**Finding the biaxial strain in the (001) plane that gives ZrHfSiGe (Pm) the wanted in-plane stress**

I want to know at which biaxial strain in the (001) plane the in-plane stress of ZrHfSiGe (Pm) comes to -5.529 GPa, within 0.500 GPa. To find out, I run r2SCAN calculations in VASP 6.6.1. The settings at which I am able to carry out runs are -2, -1, +1 and +2 %.

My first run is at +2 %. The result is 4.769 GPa.

My result is too high at this point. Since more stretching needs more tensile stress, the next setting should be +1 %. It gives 2.448 GPa.

A straight line through the last two runs reaches the target at about -2.4 %. The nearest setting available is -2 %, which gives -5.391 GPa.

With this I have reached -5.529 GPa within the tolerance, after three runs in all.